## Tuning the Debye temperature of LiCdAs (half-Heusler) by share of Cd replaced by Zn

The aim was to find the share of Cd replaced by Zn at which LiCdAs (half-Heusler) attained a Debye temperature of 374 K within 4 K. Calculations were performed with PBE in GPAW 26.7.0. Only the settings 25, 50, 75 and 100 % were available for the calculations.

The starting point was 50 %, with a result of 324 K. The first value was too low. To find the direction of change, a run at 25 % was added, yielding 296 K. A straight line through the last two runs reached the target at about 95 %. The nearest available setting, 100 %, gave 373 K. With this value within the tolerance, the search ended.